### Dependence of the mean nearest-neighbour distance of SrCuO2 (P4/mmm) on biaxial strain in the (100) plane

The aim is to find the biaxial strain in the (100) plane at which the mean nearest-neighbour distance of SrCuO2 (P4/mmm) reaches 2.0769 Å, within 0.0020 Å. This is determined with HSE06 calculations in the unnamed plane-wave code. Runs are available at -3.6, -2.4, -1.2 and 0 % and at no intermediate or further settings.

A first run at 0 % results in 2.1202 Å.

The result so far is too high. Since stretching a crystal usually moves its atoms apart, the next run used -2.4 %, which gave 2.0905 Å.

A linear estimate based on the last two runs gives -3.5 %. This is rounded to the nearest available setting, -3.6 %, which gives 2.0756 Å.

This is sufficiently close to the target of 2.0769 Å, so the search ends after three runs.